Using PBE in the unnamed plane-wave code, runs on Ru (hcp) are made at several values of isotropic strain until the volume per atom comes to 14.86 Å³, within 0.08 Å³. The accessible settings are limited to -1.5, -1, -0.5, 0 and +2.5 %, and the answer is therefore confined to these values.

At -0.5 %, the result was 13.57 Å³. The present result is too low, and because a stretched lattice has more volume per atom, the appropriate side of the range is clear. The next run, at 0 %, returned 13.78 Å³. According to a linear estimate based on the last two runs, the target lies at about +2.57 %. The nearest possible setting is +2.5 %, and it gave 14.83 Å³. The target is thus met within the tolerance, and the search concludes.